The task is to find out at which biaxial strain in the (100) plane the volume per atom of Cs6ZnSnS6 (Cm) equals 34.9 Å³, within 0.1 Å³, using calculations with PBEsol in VASP 6.6.1. We can only run the calculations at the following settings: -2.4, -1.2, 0, +1.2 and +2.4 %. Values in between are not available.

Our first run is at 0 %. It gives 35.4 Å³.

The current result is too high. We can use what we know, namely that stretching a crystal usually gives it more volume, to pick -1.2 % as the next setting. It gives 34.9 Å³.

We have hit the target of 34.9 Å³ closely enough, so no more runs are needed. In total the search took two runs.